To find which of 16 crystals that contain aluminium reaches a shear modulus of 77 GPa within 5 GPa, candidates are calculated in turn with PET-OMAD-S in UPET 0.3.1. Earlier calculations provide the formation energy for every candidate. These values are collected in the following table.

```
candidate             formation energy (eV/atom)
AlIn3Sb2As2 (Pm)                          -0.151
Al4As3P (I-42m)                           -0.464
ScAl2InN4 (P2/m)                          -1.069
Al8InBSb4As6 (Pm)                         -0.143
AlCu3 (Cu3Au type)                        -0.189
GaAlP2 (I-42d)                            -0.482
AlGaCu2Se4 (I-4)                          -0.525
Al3Ga2In2As7 (I-4m2)                      -0.319
AlTl5Bi6 (I4/mmm)                          0.032
AlInSbN (R3m)                             -0.018
AlIn6N7 (I-4m2)                           -0.190
ScAl2Ga3N6 (P-4m2)                        -1.053
AlB2N3 (P3m1)                             -1.084
AlCu2IN2 (I-4m2)                          -0.063
Zn3Al2Pt3 (R3m)                           -0.460
AlGa10SbP12 (P1)                          -0.320
```

In earlier results for crystals that contain aluminium, candidates with a higher formation energy have mostly had a lower shear modulus. This is used here to narrow the choice. The first candidate is AlGa10SbP12, and its shear modulus comes out as 27 GPa. The value is below the target. The next candidate therefore has a lower formation energy: AlGaCu2Se4, at -0.525 eV/atom, gives 27 GPa. As the result falls short of the target, we turn to a crystal with a lower formation energy, namely ScAl2Ga3N6 (-1.053 eV/atom), which yields 79 GPa. Its result matches the target of 77 GPa within the tolerance, so the search stops after three runs with this crystal.